## Screening crystals of the CsCl type by volume per atom

This search asks which of 10 crystals of the CsCl type has a volume per atom of 11.1 Å³ to within 0.7 Å³. Candidates are calculated one by one with r2SCAN+rVV10, using VASP.

The known mean atomic mass of each candidate is given in the following table.

\begin{tabular}{lr}
\hline
candidate & mean atomic mass (u) \\
\hline
MgB & 17.6 \\
SnTe & 123.2 \\
CsH & 67.0 \\
CdTe & 120.0 \\
TiAl & 37.4 \\
PbS & 119.6 \\
CuI & 95.2 \\
CsI & 129.9 \\
BAs & 42.9 \\
LiF & 13.0 \\
\hline
\end{tabular}

In earlier results for crystals of the CsCl type, a higher mean atomic mass usually came with a larger volume per atom. The search makes use of this. The search begins with SnTe. Its calculated volume per atom is 27.9 Å³. Since the value is too high, we move to CsH, which has a lower mean atomic mass (67.0 u). The result is 26.6 Å³. This is too high, so we go to a crystal with a lower mean atomic mass: LiF, whose mean atomic mass is 13.0 u. It gives 7.8 Å³. A linear estimate from the last two results places the target near a mean atomic mass of 22.5 u. The closest remaining candidate is MgB, with 17.6 u. It gives 11.9 Å³. To sum up the search: to reach 11.1 Å³, the wanted crystal would need a mean atomic mass somewhere between 13.0 u and 17.6 u. This follows from the rule we used and from the results we already have. Among the candidates not yet tried, none has a mean atomic mass in that range, so we end the search here. The best we reached was 11.9 Å³, for MgB.